# A target ionisation energy among films that contain aluminium

The aim is to find which of 9 films that contain aluminium has an ionisation energy of 6.225 eV, within 0.050 eV. The ionisation energy is calculated for one candidate at a time with PBE+D4 in CP2K 2026.2. The calculations used crystal structures that had been relaxed beforehand with PBE. Earlier calculations provide the band gap of each candidate, as listed below.

| candidate | crystal structure | film | band gap (eV) |
|---|---|---|---|
| Al2InAs2P(100) | Imm2 | 6.1 Å | 0.462 |
| AlHO2(110) | Pnma | 4.1 Å | 3.964 |
| LuAlO3(11-20) | R3c | 10.5 Å | 3.668 |
| Al9As2PN6(100) | – | 10 Å, P at the surface | 1.296 |
| Al8BiSbAs4P2(11-20) | – | 8 Å, Bi at the surface | 0.934 |
| Al4InAs2P3(010) | Cm | 8.0 Å | 1.374 |
| AlGa2As3(11-20) | P3m1 | 10.2 Å | 0.861 |
| AlGaPN(11-20) | R3m | 3.5 Å | 0.737 |
| Al2CS(11-20) | R-3m | 9.6 Å | 0.170 |

Earlier results for films that contain aluminium show that those with a larger band gap mostly have a higher ionisation energy. This was used to guide the choice of the next candidate.

For the first candidate, AlHO2(110), the result is 6.563 eV. Because this is too high, we move to a smaller band gap and calculate LuAlO3(11-20), whose band gap is 3.668 eV. This gives 6.192 eV. This crystal meets the target within the tolerance, which ended the search after two runs.